At what biaxial strain in the (010) plane is the mean nearest-neighbour distance of Y3BiSe2O4 (Amm2) 2.4030 Å, to within 0.0008 Å? We find out with LDA calculations in CP2K. Runs are possible only at -1, -0.5, 0, +0.5 and +1 %.

Starting at 0 %, the calculation returns 2.3977 Å.

Because stretching a crystal usually moves its atoms apart, a value that is too low calls for a step toward +0.5 %. That run yields 2.4010 Å.

The linear estimate from the last two runs is about +0.80 %. We run at +1 %, the closest available setting, and get 2.4032 Å.

At +1 %, with 2.4032 Å, the target of 2.4030 Å is met. The search takes three runs.